Which of 14 crystals of space group I-42d has a band gap of 2.6 eV, within 0.2 eV? The band gap is calculated with r2SCAN in VASP, one candidate at a time. Values of volume per atom for the candidates, taken from earlier calculations:

| candidate | volume per atom (Å³) |
|---|---|
| GeS2 | 24.25 |
| AgBO2 | 9.25 |
| CO2 | 7.61 |
| AlCuSe2 | 21.60 |
| AlCuS2 | 18.32 |
| GaAgTe2 | 30.66 |
| MgSiN2 | 10.54 |
| CuGeP2 | 18.56 |
| MgZnSe2 | 24.44 |
| Hg2TeS | 30.53 |
| GaAlAs2 | 22.81 |
| InAuTe2 | 33.30 |
| GaInN2 | 13.38 |
| AlCuTe2 | 27.38 |

The choice is guided by earlier results for crystals of space group I-42d: where the volume per atom is larger, the band gap is mostly smaller.

For InAuTe2, the first candidate, the band gap is 0.0 eV. Too low. Next is GeS2, whose volume per atom is smaller at 24.25 Å³, giving 3.0 eV. A linear estimate from the last two results places the target near a volume per atom of 25.46 Å³. The closest remaining candidate is MgZnSe2, at 24.44 Å³, giving 2.6 eV. The value falls inside the tolerance, so the search stops with this crystal.